Crystals that contain silicon: selection by maximum zone-centre phonon frequency without LO shift

A search was made among 13 crystals that contain silicon for a maximum zone-centre phonon frequency without LO shift of 253.89 cm⁻¹, within 30.00 cm⁻¹, with each candidate calculated in turn using LDA in the unnamed plane-wave code. The candidates are listed below together with their mean atomic mass, which was known in advance.

| candidate | structure | mean atomic mass (u) |
|---|---|---|
| ZrTi2VSi4 | Pmmm | 43.8 |
| ZrNbSiN | R3m | 56.6 |
| NiPdSi | half-Heusler | 64.4 |
| NiIrSi | half-Heusler | 93.0 |
| Si2Ge3C | I-4m2 | 47.7 |
| Si3Sn | P-4m2 | 50.7 |
| Si2N2O | Cmc2_1 | 20.0 |
| HfSiGe2O8 | Cmm2 | 40.0 |
| YNbSiGeS8 | I-4m2 | 44.9 |
| TiCoNiSi6 | I4mm | 37.1 |
| SiGe | NiAs type | 50.4 |
| SiS2 | I-42d | 30.7 |
| SiO2 | rutile | 20.0 |

For crystals that contain silicon, previous results indicated that the mean atomic mass and the maximum zone-centre phonon frequency without LO shift mostly moved in opposite directions, those with a higher mean atomic mass having a lower maximum zone-centre phonon frequency without LO shift. This informed the selection. SiO2 was calculated first, and its maximum zone-centre phonon frequency without LO shift was found to be 946.21 cm⁻¹. Being too high, the result led to the choice of NiPdSi, a crystal with a higher mean atomic mass of 64.4 u, which yielded 299.89 cm⁻¹. The value lay above the target, so the search moved to a higher mean atomic mass. For NiIrSi, with 93.0 u, the calculation gave 270.46 cm⁻¹. The crystal was therefore the one sought, and the search concluded.